Choice of a crystal among crystals of two elements by bulk modulus

The task is to find, among 11 crystals of two elements, one with a bulk modulus of 218 GPa within 8 GPa. Candidates are calculated one by one with PBE in the unnamed code.

The volume per atom of each candidate is known from earlier calculations and is listed below.

| candidate | volume per atom (Å³) |
|---|---|
| BiTe (R-3m) | 33.67 |
| NaBr (rock salt) | 27.49 |
| BeO (wurtzite) | 7.01 |
| SrF2 (fluorite) | 16.75 |
| TaC (rock salt) | 11.21 |
| CrO2 (P4_2/mnm) | 9.61 |
| K2S (antifluorite) | 34.61 |
| NbAs (I4_1md) | 17.72 |
| TiCo (CsCl type) | 13.31 |
| NiSi2 (fluorite) | 13.48 |
| MoP (P-6m2) | 14.54 |

Earlier results for crystals of two elements show that those with a larger volume per atom mostly have a lower bulk modulus. This guides the choice among the candidates. The calculation for NbAs comes first and yields 160 GPa. To raise the result, a crystal with a smaller volume per atom is taken: TaC (11.21 Å³). Its result is 324 GPa. A linear estimate from the last two results points to a volume per atom of about 15.42 Å³. The closest remaining candidate is MoP, at 14.54 Å³, which gives 215 GPa. Its result meets the target of 218 GPa within the tolerance, and the search among the crystals ends.